Among 12 crystals that contain tantalum, we look for one with a formation energy of -0.5097 eV/atom, to within 0.0900 eV/atom. Each candidate is calculated in turn, with SevenNet-0 in SevenNet 0.13.0.

The mean atomic mass is already known for every candidate, as listed below.

| candidate | structure | mean atomic mass (u) |
|---|---|---|
| ZrTa2C3 | P-3m1 | 81.53 |
| TaCuW2 | P4mm | 153.04 |
| Cs2LuTa2O8 | P4/mmm | 71.59 |
| ScTa2GaO8 | Cm | 50.38 |
| Ta2NbVC2 | P3m1 | 88.30 |
| TaCo2Rh | P4/mmm | 100.43 |
| TaAl2Ru | I-4m2 | 84.00 |
| TaSbO5 | Cmcm | 54.67 |
| Ta2Nb2WMoP6 | Amm2 | 84.45 |
| Ta3V7Ge6 | P-62m | 83.45 |
| TaNb3O8 | Cmmm | 48.97 |
| TaSbO4F2 | I-42m | 50.59 |

Earlier results for crystals that contain tantalum show that those with a higher mean atomic mass mostly have a higher formation energy. We use this to guide the choice. Starting with TaSbO5, we get -1.9557 eV/atom. That is too low, so next we take a crystal with a higher mean atomic mass: Ta2NbVC2, whose mean atomic mass is 88.30 u. It gives -0.5353 eV/atom. Close enough to -0.5097 eV/atom. This crystal is the one we were after.